At which strain along [010] under uniaxial stress does the transverse strain of Ni4SiGe (Pmmn) come to 0.32 %? We accept results within 0.03 %. The calculations use PBE in VASP 6.6.1. Only the following settings are possible for the runs: -1.6, -0.8, +0.8 and +1.6 %.

At +0.8 %, the first run gives -0.17 %. The result was too low, so the setting had to change. From physics, a crystal that is stretched in one direction usually shrinks across it. This points to -1.6 %, which gave 0.34 %. That is close enough to the target of 0.32 %. The search stops here. If we interpolate between the runs, the value would be exactly 0.32 % at about -1.506 %.